**MgCN2 (R-3m): setting the density by way of the share of Mg replaced by Zn**

Using PBEsol in the unnamed code, we look for the share of Mg replaced by Zn that brings the density of MgCN2 (R-3m) to 4.11 g/cm³, within 0.09 g/cm³. What we have to work with is a fixed set of settings, namely 0, 25, 50, 75 and 100 %.

Beginning at 50 %, the result is 3.30 g/cm³. That's below the target. Since one run can't tell us the direction, we add a run at 25 %, which gives 2.88 g/cm³.

From the last two runs, a straight line suggests about 98 %. So 100 % is next, being the nearest we have, and it comes out at 4.17 g/cm³. This lands close enough to 4.11 g/cm³, so we are done after three runs.